One of 14 crystals of two elements is wanted with a density of 4.8 g/cm³, within 0.3 g/cm³. Candidates are calculated one at a time with LDA, using GPAW 26.7.0.

The following table gives the known mean atomic mass for every candidate.

| candidate | mean atomic mass (u) |
|---|---|
| ZrAs (rock salt) | 83.07 |
| Li3Bi (Fm-3m) | 57.45 |
| SiGe3 (P-4m2) | 61.49 |
| IrMo2 (fluorite) | 128.04 |
| CuMo (WC type) | 79.75 |
| SnS2 (CdI2 type) | 60.94 |
| SiO2 (I-42d) | 20.03 |
| AlAs (wurtzite) | 50.95 |
| Al7Ir (Cmmm) | 47.64 |
| WS2 (P6_3/mmc) | 82.65 |
| MnFe2 (CdI2 type) | 55.54 |
| CaAl2 (cubic Laves) | 31.35 |
| NiCu3 (I4/mmm) | 62.33 |
| TaAs2 (C2/m) | 110.26 |

The choice is guided by a trend seen in earlier results for crystals of two elements: those with a higher mean atomic mass mostly have a higher density as well.

The calculation begins with AlAs and returns 3.8 g/cm³.

That is too low, so the next candidate should have a higher mean atomic mass: SnS2, with 60.94 u. It gives 4.7 g/cm³.

The result sits close enough to the target to settle the matter, and the search ends with this crystal after two runs.